The pressure is varied until the basal-plane lattice thermal conductivity at 300 K of LaClO (P4/nmm) equals 7.0 W/(m K) to within 0.2 W/(m K). Each run is a calculation with PBEsol in VASP 6.6.1. The set of admissible settings is restricted to 0, 1.5, 3 and 4.5 GPa.

An initial calculation at 1.5 GPa yields 8.1 W/(m K). This is too high. Since a single run does not show in which direction to move, a second run is made at 0 GPa, giving 6.9 W/(m K). The result at 0 GPa, 6.9 W/(m K), lies within the tolerance, and the search ends after two runs.